## Search for the biaxial strain in the (001) plane at which BaSrZr2O6 (P4/mmm) reaches a set band gap

I want to find the biaxial strain in the (001) plane at which BaSrZr2O6 (P4/mmm) has a band gap of 4.868 eV, within 0.010 eV. For this, I run HSE06@PBE calculations in GPAW. The crystal structures were relaxed beforehand with r2SCAN. My calculations are restricted to the settings 0, +1, +2 and +3 %, so I cannot evaluate any value in between.

Run 1 is at 0 %. It gives 5.105 eV. Because the starting setting was already at the edge of the range and its result was too high, the search can only move in one direction. I take +2 % and obtain 4.947 eV. A straight line through the last two runs reaches the target at about +3.0 %. The nearest available setting is +3 %, which gives 4.872 eV. With this the target is met, and I close the search after three runs.